Finding a suitable change in volume per atom among silicon-doped crystals that contain oxygen

Among 8 silicon-doped crystals that contain oxygen, we search for one whose change in volume per atom equals −0.706 % to within 0.030 %. Each candidate is calculated in turn with LDA in VASP 6.6.1. Earlier calculations give the distance to the site's neighbours of each candidate, as listed in the following table.

| candidate | crystal structure | defect | mean distance to neighbours (Å) |
|---|---|---|---|
| AlInO3 | R3c | Si-doped, cell of 40 atoms | 1.8209 |
| Ga3InO6 | R3 | Si-doped, cell of 40 atoms | 1.8380 |
| GaIn3O6 | R3 | Si-doped, cell of 40 atoms | 1.8366 |
| Al3GaO6 | R3 | Si-doped, cell of 40 atoms | 1.8165 |
| Mg2AlGa3O8 | Imm2 | Si-doped, cell of 28 atoms | 1.8241 |
| GaInO3 | P6_3/mmc | Si-doped, cell of 30 atoms | 1.8457 |
| ScAl2GaO6 | R3 | Si-doped, cell of 40 atoms | 1.8416 |
| Mg2NbAlO6 | R3 | Si-doped, cell of 40 atoms | 1.8177 |

The choice of candidates is guided by earlier results for silicon-doped crystals that contain oxygen, in which a larger distance to the site's neighbours usually came with a smaller change in volume per atom.

1. We begin with Si-doped Al3GaO6, for which the calculation gives 1.073 %.
2. As the value is too high, the next candidate should have a larger distance to the site's neighbours. For Si-doped Ga3InO6, with 1.8380 Å, the calculation gives 0.036 %.
3. Being above the target, this result leads us to Si-doped GaInO3, which has a larger distance to the site's neighbours of 1.8457 Å. The calculation returns −2.719 %.
4. A linear estimate from the last two results suggests a distance to the site's neighbours near 1.8401 Å. The closest remaining candidate is Si-doped ScAl2GaO6, with 1.8416 Å, which yields −0.691 %.

That crystal meets the target within the tolerance, so the search concludes here, having taken four runs.